This section finds, by LDA calculations in PySCF, the share of Zn replaced by Cd at which the band gap of ZnTe (zinc blende) comes within 0.02 eV of 0.79 eV. Lattice parameters and atomic positions come from an earlier relaxation with PBEsol. Calculations are available only at 0, 25, 50, 75 and 100 %.

An initial calculation at 100 % gives 0.61 eV. Run 1 was placed at a boundary setting and returned a value below the target. All remaining candidates lie on one side of it. The next run, at 75 %, returned 0.73 eV.

Since the change was in the right sense but too small, 50 % is tried next, giving 0.82 eV. Between the adjacent settings 50 % and 75 % the result passes the target 0.79 eV, but neither value is within the tolerance. The nearest result belongs to 50 % and is 0.82 eV. Interpolating linearly, the target would be reached at about 58 %.

The table below gives every run in chronological order.

<table>
<tr><th>share replaced (%)</th><th>band gap (eV)</th></tr>
<tr><td>100</td><td>0.61</td></tr>
<tr><td>75</td><td>0.73</td></tr>
<tr><td>50</td><td>0.82</td></tr>
</table>